**Search over pressure for a target lattice parameter a of InP (zinc blende)**

The aim is to find the pressure at which InP (zinc blende) has a lattice parameter a of 5.90 Å to within 0.01 Å. Each run is a vdW-DF-cx calculation in SIESTA 5.4.2. Only 0, 1, 2 and 3 GPa can be used as settings for the runs.

At 0 GPa, the first calculation yields 5.93 Å. The current value is too high. It is known that pressure usually shortens the lattice parameters. Accordingly, 1 GPa comes next and yields 5.90 Å. This is within the tolerance, so the search ends after two runs.